**Selecting crystals of three elements by maximum zone-centre phonon frequency without LO shift**

Target: a maximum zone-centre phonon frequency without LO shift of 338.5 cm⁻¹ (within 20.0 cm⁻¹) among 9 crystals of three elements. Candidates are calculated one at a time with r2SCAN+D3(BJ) using the unnamed code.

The following values of volume per atom come from earlier calculations on the candidates.

| candidate | structure | volume per atom (Å³) |
|---|---|---|
| InAlN2 | P3m1 | 12.80 |
| Ga3AsP2 | P3m1 | 20.77 |
| PtSnS4 | P3m1 | 21.07 |
| Al4GaP5 | R3m | 20.24 |
| AlAgO2 | P6_3/mmc | 10.88 |
| SnSeS | P-3m1 | 24.62 |
| VClO | Pmmn | 16.32 |
| BiTeI | P6_3mc | 38.66 |
| HfSiS4 | I4_1/amd | 20.59 |

Within crystals of three elements, earlier data link a larger volume per atom with a lower maximum zone-centre phonon frequency without LO shift in most cases. This guides the choice, and the rule is not applied beyond crystals of three elements.

The first candidate is AlAgO2, with a maximum zone-centre phonon frequency without LO shift of 816.5 cm⁻¹.

Above target, so a larger volume per atom is needed. SnSeS, at 24.62 Å³, gives 333.2 cm⁻¹.

This crystal is the one sought, and the search ends after two runs.